This part searches for a value of the strain along [100] under uniaxial stress that brings the minimum direct gap of Si2GeSnO8 (Cmm2) to 2.30 eV. Results within 0.01 eV count as a match. The method is PBE, and the program is GPAW 26.7.0. We were limited to runs at -3, -2, -1 and 0 %.

The first run, at −2 %, gives 2.23 eV. This is too low. One result is not enough to tell which way to change the setting. I therefore tried −1 %, which gives 2.17 eV. I drew a straight line through the last two results. It meets the target at about −3.2 %. The nearest setting is −3 %, which gives 2.30 eV. The target of 2.30 eV is met within the tolerance. The search took three runs.

Here are all the runs in the order they were carried out.

| strain (%) | minimum direct gap (eV) |
|---|---|
| −2 | 2.23 |
| −1 | 2.17 |
| −3 | 2.30 |